## Matching a chosen Young's modulus within a set of crystals that contain copper

Goal of this workflow: among 13 crystals that contain copper, find one whose Young's modulus is within 4 GPa of 45 GPa. The candidates are calculated one at a time in SevenNet at the SevenNet-l3i5 level.

The table below lists the volume per atom of each candidate, taken from earlier calculations.

```json
[
  {"candidate": "NiCuAg2Sn4 (C2/m)", "volume per atom (Å³)": 21.3},
  {"candidate": "Co3Cu3Sn2 (Amm2)", "volume per atom (Å³)": 13.6},
  {"candidate": "MgCoCu2O4 (Cm)", "volume per atom (Å³)": 12.0},
  {"candidate": "CuAgHgI4 (P222)", "volume per atom (Å³)": 37.8},
  {"candidate": "Al3CuRh (P-3m1)", "volume per atom (Å³)": 15.5},
  {"candidate": "Al2Ni2Cu3Ag (Pmm2)", "volume per atom (Å³)": 12.8},
  {"candidate": "Co8CuAg2Ir (Pm)", "volume per atom (Å³)": 12.7},
  {"candidate": "Cu8Sb3As (P4mm)", "volume per atom (Å³)": 16.0},
  {"candidate": "ZrCuP (P-62m)", "volume per atom (Å³)": 15.2},
  {"candidate": "LiZnCu2 (P4/mmm)", "volume per atom (Å³)": 12.8},
  {"candidate": "Ti2AlCu (Pmmm)", "volume per atom (Å³)": 15.1},
  {"candidate": "TlCu3O2 (R-3m)", "volume per atom (Å³)": 16.5},
  {"candidate": "MnCu3N (P4/mmm)", "volume per atom (Å³)": 11.4}
]
```

Among crystals that contain copper, a larger volume per atom has mostly gone with a lower Young's modulus in earlier results, and the search uses this to choose candidates.

Our first calculation is for Al3CuRh, with a result of 108 GPa.

Above target. Going to a larger volume per atom, we calculate NiCuAg2Sn4 (21.3 Å³) and get 45 GPa.

The result lies within the tolerance, which makes this crystal the answer.